# Selection of a crystal from crystals of four elements by its formation energy

Which of 12 crystals of four elements has a formation energy of −2.681 eV/atom, within 0.100 eV/atom? This was determined by calculating the formation energy of one candidate at a time in MACE with MACE-MPA-0. For each candidate, the mean atomic mass is already available:

```
candidate            mean atomic mass (u)
ZnHgSeS (P3m1)                      94.25
CaYGaO4 (I4mm)                      37.53
SnPb2SeS2 (I4mm)                   112.70
NiAg11Sn3Sb (Pm)                   107.70
TiSi2SnO8 (P3)                      29.23
Zr2NbMo3N6 (P3m1)                   53.94
Zr2TiPb3O9 (Pm)                     66.39
Mg5HgSe5S (Cm)                      62.42
AlGaInSb3 (Imm2)                    96.13
Na2Bi2SeO3 (Imm2)                   73.86
LiTi2BiO6 (R3)                      40.76
Ca2Hf3PbO9 (P4/mmm)                 64.45
```

Previous results on crystals of four elements were used as a guide. For these, a higher mean atomic mass has mostly been accompanied by a higher formation energy.

The search begins with CaYGaO4. Its formation energy comes out as −2.845 eV/atom.

To bring the result up, LiTi2BiO6 was tried, having a higher mean atomic mass of 40.76 u. It gives −2.592 eV/atom.

This is therefore the crystal that was being looked for, with the target of −2.681 eV/atom met within tolerance.